Calculations with PBEsol in VASP 6.6.1 are used to find the pressure at which the density of LaCu4Pd (R3m) equals 9.339 g/cm³ within 0.040 g/cm³. Runs are restricted to 0, 3, 6, 9 and 12 GPa, and the search is confined to these settings.

At 0 GPa, the first calculation gives 8.892 g/cm³. It is known that pressure raises the density. Because the current value is too low, the next run used 6 GPa and obtained 9.323 g/cm³. This is within the tolerance. The search is complete after two runs.